We search for the share of N replaced by P that gives AlN (single layer) a lattice parameter a of 3.157 Å within 0.030 Å. The lattice parameter a is calculated with RPBE in GPAW. Only the settings 0, 25, 50 and 75 % are available for calculation.

Starting at 25 %, the result is 3.350 Å. The result is above the target. A second run at 75 % is needed to find the direction. It gives 3.747 Å.

Drawing a straight line through the last two runs gives about 1 %. At 0 %, the nearest available setting, the result is 3.154 Å. The target is met within the tolerance. The search ends with this run.